We look for the biaxial strain in the (001) plane that brings the minimum direct gap of Mo4Se7S (Pm) to 1.096 eV, with a tolerance of 0.006 eV. Each run uses rev-vdW-DF2 in Quantum ESPRESSO. You can run the calculation only at -1.5, -0.75, 0, +0.75 and +1.5 %.

A first calculation at -0.75 % gives 1.055 eV. That is too low, and one run does not show which way to go, so the second run uses -1.5 %. It gives 1.012 eV. Drawing a straight line through the last two results puts the target near -0.03 %. The run at 0 %, the nearest setting, gives 1.096 eV. That meets the target within the tolerance. The search ends here, after three runs.